The task here is to pick out, from 10 single layers, one with an ionisation energy of 7.234 eV to within 0.080 eV. The ionisation energy is calculated one crystal after another, using PBEsol in PySCF. These runs start from structures that PBE had already relaxed. We already have the band gap for all candidates from earlier calculations:

| candidate | band gap (eV) |
|---|---|
| MoSe2 | 1.463 |
| GeSe2 | 0.470 |
| InS | 1.554 |
| ZnCdBr4 | 3.291 |
| WMoS4 | 1.711 |
| GeO2 | 2.954 |
| GeS2 | 1.306 |
| AlB3N4 | 4.447 |
| InSe | 1.318 |
| Pb3Br4Cl2 | 2.783 |

For single layers, previous results show the ionisation energy is mostly higher where the band gap is larger. We use this to pick the next candidate.

The first run is for GeS2: 5.430 eV. That's too low, so next is a crystal with a larger band gap: GeO2, at 2.954 eV. It gives 8.498 eV. That's too high, so next is a crystal with a smaller band gap: InS, at 1.554 eV. It gives 6.335 eV. A linear estimate from the two most recent results suggests a band gap of approximately 2.136 eV. The nearest remaining candidate is WMoS4, with 1.711 eV, which yields 5.916 eV. Against the rule of thumb, WMoS4 moved away from the target. Band gap is a guide, not the whole story. Being below the target, the result points to a larger band gap. For Pb3Br4Cl2 (band gap 2.783 eV), the calculation gave 7.253 eV. This result fits, so this crystal is the answer and the search ends.